Here we look for a pressure that brings the density of Mg2PbSbBr3 (P4/mmm) to 5.198 g/cm³. The tolerance is 0.010 g/cm³. The runs use LDA in VASP. Only a fixed set of settings can be run: 0, 0.5, 1 and 2 GPa.

We start at 0 GPa. The result is 5.173 g/cm³. The last value was too low. Since pressure raises the density, the right move is toward 1 GPa. The result there is 5.296 g/cm³. Between 0 GPa and 1 GPa the value crosses the target. We run at 0.5 GPa in that range and get 5.236 g/cm³. The target of 5.198 g/cm³ is bracketed by 0 GPa and 0.5 GPa, which are neighbouring settings. Both results still fall outside the tolerance. We report 0 GPa as the closest, with 5.173 g/cm³. If we draw a straight line between the two results, the target sits at about 0.20 GPa.